Runs with PBE in VASP 6.6.1 are made on 13 films that contain cobalt, one candidate at a time, to find one with a density of states near the Fermi level of 1.28 states/eV per atom to within 0.03 states/eV per atom.

The mean nearest-neighbour distance of each candidate is known from earlier calculations:

| candidate | crystal structure | film | mean nearest-neighbour distance (Å) |
|---|---|---|---|
| CoAgSi2(010) | Pmn2_1 | 6.5 Å | 2.36 |
| CoPtO2(11-20) | R-3m | 4.3 Å | 1.89 |
| Al2CoPt(110) | P4/mmm | 4.2 Å | 2.51 |
| CoPt(110) | P4/mmm | 11.4 Å | 2.60 |
| Co3Ag(100) | I4/mmm | 5.5 Å | 2.54 |
| Co3W(0001) | P6_3/mmc | 4.1 Å | 2.39 |
| MnFe2CoNi2(001) | P2/m | 12.2 Å | 2.43 |
| Al2CoNi(110) | P4/mmm | 4.1 Å | 2.47 |
| Al2CoPt2(010) | Imm2 | 7.4 Å | 2.45 |
| CoRh3Si4(010) | – | 9 Å, Co at the surface | 2.33 |
| LiCoO2(110) | P4/mmm | 8.3 Å | 1.89 |
| Hf2CoNiSi2(110) | – | 8 Å, Ni at the surface | 2.39 |
| MnCoS2(11-20) | R-3m | 5.3 Å | 2.27 |

Among films that contain cobalt, a larger mean nearest-neighbour distance has mostly gone with a higher density of states near the Fermi level in earlier results. The search uses this as a guide.

1. Starting with Co3W(0001): 1.14 states/eV per atom.
2. As the result is below the target, the next candidate should have a larger mean nearest-neighbour distance. Al2CoPt(110), at 2.51 Å, comes out at 0.76 states/eV per atom.
3. The rule of thumb fails for Al2CoPt(110), whose result is further off than before. So more than mean nearest-neighbour distance is at work here. Carrying on. Since that is too low, CoPt(110) is run next for its larger mean nearest-neighbour distance (2.60 Å). It gives 1.28 states/eV per atom.

That is the one. Three runs in all.